The target is a density of 7.61 g/cm³ for Cu2Ge (P4/nmm), within 0.07 g/cm³, and the setting to be found is the share of Ge replaced by Si. All runs use PET-OMAD-S in UPET. The available settings are limited to 0, 25, 50, 75 and 100 %, and no runs are possible between or beyond them.

Starting at 25 %, the calculation gives 7.94 g/cm³.

That is above the target, but one point does not tell which way to go. A run at 75 % gives 7.23 g/cm³.

Drawing a straight line through the last two results gives about 48 % for the target. The closest setting that can be run is 50 %. It gives 7.59 g/cm³.

This meets the tolerance, and no further runs are needed.